The aim is to find, among 12 point defects in crystals that contain sulfur, one with a change in volume per atom of -1.563 %, within 0.200 %. Candidates are calculated one by one with r2SCAN+D3(BJ) in VASP.

Known values of the distance to the site's neighbours, from earlier calculations:

<table>
<tr><th>candidate</th><th>crystal structure</th><th>defect</th><th>mean distance to neighbours (Å)</th></tr>
<tr><td>Sn4SeS7</td><td>Pm</td><td>Bi-doped, cell of 24 atoms</td><td>2.719</td></tr>
<tr><td>TaMoSe2S2</td><td>P-6m2</td><td>Fe-doped, cell of 24 atoms</td><td>2.346</td></tr>
<tr><td>HfSeS</td><td>P2_1/m</td><td>Te-doped, cell of 24 atoms</td><td>2.860</td></tr>
<tr><td>GaS</td><td>P6_3/mmc</td><td>25% C</td><td>2.196</td></tr>
<tr><td>TaMoTeS3</td><td>P3m1</td><td>N-doped, cell of 24 atoms</td><td>2.030</td></tr>
<tr><td>WMoTeS3</td><td>P3m1</td><td>Cl-doped, cell of 24 atoms</td><td>2.549</td></tr>
<tr><td>Mo2TeS3</td><td>P3m1</td><td>Se-doped, cell of 24 atoms</td><td>2.514</td></tr>
<tr><td>TiSnSeS3</td><td>P3m1</td><td>Zr-doped, cell of 36 atoms</td><td>2.612</td></tr>
<tr><td>Mo2Se3S</td><td>P3m1</td><td>N-doped, cell of 24 atoms</td><td>1.999</td></tr>
<tr><td>ZrHf3S8</td><td>C2/m</td><td>6.25% As</td><td>2.671</td></tr>
<tr><td>Zr2TiVS8</td><td>P-3m1</td><td>As-doped, cell of 36 atoms</td><td>2.563</td></tr>
<tr><td>PtSnSe3S</td><td>Pm</td><td>25% Al</td><td>2.533</td></tr>
</table>

Earlier results for point defects in crystals that contain sulfur suggest that a larger distance to the site's neighbours usually comes with a larger change in volume per atom. The search uses this.

For GaS with 25% C, the first candidate, the change in volume per atom comes out as -6.346 %. That is too low, so the next candidate has a larger distance to the site's neighbours: Te-doped HfSeS, at 2.860 Å. It gives 2.809 %. A linear estimate from the last two results gives a distance to the site's neighbours of about 2.543 Å. The closest remaining candidate is Cl-doped WMoTeS3, with 2.549 Å. It gives 0.761 %. The result exceeds the target, so a crystal with a smaller distance to the site's neighbours follows. Se-doped Mo2TeS3, with 2.514 Å, gives -1.058 %. Above the target. Fe-doped TaMoSe2S2 has a smaller distance to the site's neighbours, 2.346 Å, and gives -2.463 %. After five runs, no match has been found. The results and the guiding rule place the distance to the site's neighbours of the wanted crystal between 2.346 Å and 2.514 Å, but no untried candidate lies in that interval. The nearest value came from Se-doped Mo2TeS3: -1.058 %.